# Finding the biaxial strain in the (0001) plane that gives WS2 (R3m) the required density

This search finds the biaxial strain in the (0001) plane that brings the density of WS2 (R3m) to 8.644 g/cm³, with a tolerance of 0.040 g/cm³. All runs were done with GFN1-xTB in tblite. For this question, the choice is limited to -4.5, -3, -1.5 and 0 %, since those are the only settings at which runs are possible.

At 0 %, the result is 8.100 g/cm³. At this point the result is too low. It is known that stretching a crystal usually lowers its density. Following that, the next run uses -3 %, and the value there is 8.503 g/cm³.

Fitting a straight line to the last two runs gives about -4.0 %. The nearest available setting, -4.5 %, yields 8.721 g/cm³. Between the neighbouring settings -4.5 % and -3 % the result passes through the target of 8.644 g/cm³, but neither setting lands inside the tolerance. The best available is -4.5 %, giving 8.721 g/cm³. A straight-line estimate places the crossing near -4.0 %.